The goal is to find, among 10 crystals of space group Imm2, one with a band gap of 0.89 eV to within 0.04 eV. We compute the band gap candidate by candidate, using LDA in GPAW. Before any of these calculations, the crystal structures had been relaxed with PBE, which is another method. What we have to start with is the mean atomic mass of each one:

<table>
<tr><th>candidate</th><th>mean atomic mass (u)</th></tr>
<tr><td>AlGa2As2P</td><td>57.9</td></tr>
<tr><td>MgZn2O3</td><td>33.8</td></tr>
<tr><td>Zr3Si3N8</td><td>33.6</td></tr>
<tr><td>CoNi2SiGe5</td><td>63.1</td></tr>
<tr><td>Zn2CdSe3</td><td>80.0</td></tr>
<tr><td>Zr3Hf3N8</td><td>65.8</td></tr>
<tr><td>Cd2HgSeS2</td><td>94.8</td></tr>
<tr><td>SrTiGa2Pt2</td><td>110.8</td></tr>
<tr><td>Al2Ga2InSb5</td><td>91.7</td></tr>
<tr><td>Cd3Te2Se</td><td>111.9</td></tr>
</table>

So for crystals of space group Imm2, earlier results say the mean atomic mass and the band gap mostly move in opposite directions. A higher mean atomic mass tends to mean a smaller band gap, and we pick on that basis. The first candidate is Zn2CdSe3, and it gives 0.60 eV. The result lies below the target. The next candidate therefore has a lower mean atomic mass, namely CoNi2SiGe5 at 63.1 u, and gives 0.00 eV. That didn't go as expected. With CoNi2SiGe5 we landed further from the target, so clearly the mean atomic mass isn't all that matters. Since the value is below the target, the search moves to a crystal with a lower mean atomic mass, namely MgZn2O3 (33.8 u), which gives 1.36 eV. The result exceeds the target, and the search turns to a higher mean atomic mass. The choice is AlGa2As2P, at 57.9 u, which yields 0.89 eV. This is the crystal that meets 0.89 eV, and we stop.